The aim is to find the biaxial strain in the (10-10) plane at which the volume per atom of ZnHgSe2 (P3m1) reaches 26.744 Å³, within 0.040 Å³. Calculations with PBE in GPAW 26.7.0 answer this. The set of possible settings was limited to -1.6, -0.8, 0, +0.8 and +1.6 %.

We begin at −1.6 %. The result is 26.560 Å³.

The result so far is too low. It is known that stretching a crystal usually gives it more volume. The next run therefore uses 0 %. It gives 26.982 Å³.

The last two runs suggest, on a straight line, a setting of about −0.90 %. The closest available choice is −0.8 %, which gives 26.770 Å³.

The result falls within the tolerance. In total, the search took three runs.

All runs are collected in the following table. They appear in the order in which they were carried out.

| strain (%) | volume per atom (Å³) |
|---|---|
| −1.6 | 26.560 |
| 0 | 26.982 |
| −0.8 | 26.770 |